## Screening crystals that contain lanthanum by mean nearest-neighbour distance

Here the search runs over 13 crystals that contain lanthanum. The aim is a mean nearest-neighbour distance of 2.17 Å, within 0.03 Å, and each candidate is calculated separately with r2SCAN in VASP.

For every candidate the mean atomic mass is already known, and the table below lists it.

| candidate | mean atomic mass (u) |
|---|---|
| LaCe2Ir9 (R3m) | 179.09 |
| La4NiO8 (Cmmm) | 57.10 |
| Cs2NaLaCl6 (Fm-3m) | 64.04 |
| NaLaHf2O6 (P4/mmm) | 61.49 |
| La2YAlO6 (P-6m2) | 48.97 |
| La4ZrSi2O12 (R-3) | 47.11 |
| LaTi3Si4 (Pm) | 49.36 |
| LiLaRu2O6 (Imm2) | 44.40 |
| LaSc2SbO6 (R32) | 44.66 |
| LaScP2 (P4/mmm) | 61.45 |
| LaZn3SiPb (P6_3/mmc) | 95.06 |
| KLaZrSnO6 (I-4) | 48.39 |
| LaYIn2O6 (P3m1) | 55.35 |

In earlier results for crystals that contain lanthanum, the crystals whose mean atomic mass is higher mostly have a mean nearest-neighbour distance that is larger. This trend guides the choice.

The search starts with LaTi3Si4. Its mean nearest-neighbour distance is 2.54 Å.

To bring the value down, we move to a lower mean atomic mass and take LiLaRu2O6, at 44.40 u. The calculation gives 2.03 Å.

To bring the value up, we move to a higher mean atomic mass and take KLaZrSnO6, at 48.39 u. The calculation gives 2.18 Å.

Since the result is within the tolerance, the search has found its crystal.